### A computational search of crystals of space group P3m1 that contain carbon for a specified maximum lasting d-shell moment

We search 11 crystals of space group P3m1 that contain carbon for one with a maximum lasting d-shell moment of 0.149 μB to within 0.007 μB, computing each candidate in turn with PBEsol+DMFT in w2dynamics. The crystal structures were relaxed beforehand with r2SCAN. DMFT describes the paramagnet at 600 K. For each candidate, the maximum instantaneous d-shell moment is known from earlier calculations and is listed below.

| candidate | max. instantaneous moment of a d shell (μB) |
|---|---|
| TiWSiC3 | 1.468 |
| Ta2Nb2CN3 | 1.643 |
| TiSi2C3 | 1.463 |
| HfTaNb2C2 | 1.684 |
| ZrMo3CN3 | 1.713 |
| TiNbWC3 | 1.649 |
| TaNbWC3 | 1.655 |
| TiMoSiC3 | 1.732 |
| TiCrSiC3 | 2.224 |
| MoSi3C4 | 1.743 |
| TiTaSi2C4 | 1.459 |

Prior data on crystals of space group P3m1 that contain carbon link a larger maximum instantaneous d-shell moment with a larger maximum lasting d-shell moment in most cases. This relation directs the search.

1. For TiTaSi2C4, the first candidate, the maximum lasting d-shell moment comes out as 0.034 μB.
2. To raise the result, the search moves to a larger maximum instantaneous d-shell moment with TiWSiC3 (1.468 μB), which gives 0.091 μB.
3. This is too low, so a crystal with a larger maximum instantaneous d-shell moment follows: Ta2Nb2CN3, with 1.643 μB. It gives 0.122 μB.
4. A linear estimate from the last two results places the target near a maximum instantaneous d-shell moment of 1.795 μB. The closest remaining candidate, MoSi3C4 at 1.743 μB, yields 0.150 μB.

The search concludes with this crystal, which matches the target.